# Finding the biaxial strain in the (001) plane at which Zr2HfGeO8 (I-4) reaches a given band gap

To find the biaxial strain in the (001) plane that gives Zr2HfGeO8 (I-4) a band gap of 4.145 eV within 0.007 eV, I ran PBEsol calculations in CP2K 2026.2. The setup allows runs at -1, -0.5, 0, +0.5 and +1 % and at no other settings.

Starting at +0.5 % gives 4.074 eV.
Since the result is too low and a single run shows no direction, I ran 0 % next. It gives 4.112 eV.
From a straight line through the last two points, the target falls at about -0.43 %. At -0.5 %, the nearest setting, the result is 4.145 eV.
That is within the tolerance of the target, so the search ends here.